Here the search is over 10 crystals of space group P4/mmm for a bulk modulus of 76 GPa, allowing 6 GPa. The calculations are done one at a time with MACE-MPA-0 in MACE 0.3.16.

From earlier calculations, the mean nearest-neighbour distance of each candidate is already known:

```
candidate  mean nearest-neighbour distance (Å)
Mn2TeSe                                 2.8046
CoNiSn4                                 2.6937
Ge4Te3Se                                2.9177
LuYAl2O6                                1.9901
In2CoNi                                 2.7169
Zn2Fe3Ni5                               2.5191
BaYAu2O5                                2.2486
MnFe2Pt9                                2.7571
TiSnPb2O6                               2.1526
Cd2SeS                                  2.8108
```

Earlier results for crystals of space group P4/mmm suggest that a larger mean nearest-neighbour distance usually goes with a lower bulk modulus, and we use that to guide the choice.

The first candidate, BaYAu2O5, gives 93 GPa.

The value is above the target. A crystal with a larger mean nearest-neighbour distance is needed, so I took Zn2Fe3Ni5 (mean nearest-neighbour distance of 2.5191 Å), and it gives 162 GPa.

Zn2Fe3Ni5 does not follow the rule of thumb: its result is further from the target. So other factors besides the mean nearest-neighbour distance play a role. Since the result is too high, I moved to a crystal with a larger mean nearest-neighbour distance, namely Ge4Te3Se (2.9177 Å), which gives 52 GPa.

A linear estimate based on the last two results points to a mean nearest-neighbour distance of around 2.8307 Å. I took Cd2SeS, whose mean nearest-neighbour distance of 2.8108 Å is closest, and got 64 GPa.

Fitting a straight line to the last two results suggests a mean nearest-neighbour distance of about 2.7039 Å. Among the remaining candidates, CoNiSn4 (2.6937 Å) is nearest, and it gives 80 GPa.

With 80 GPa, CoNiSn4 is within tolerance, and the search stops after five runs.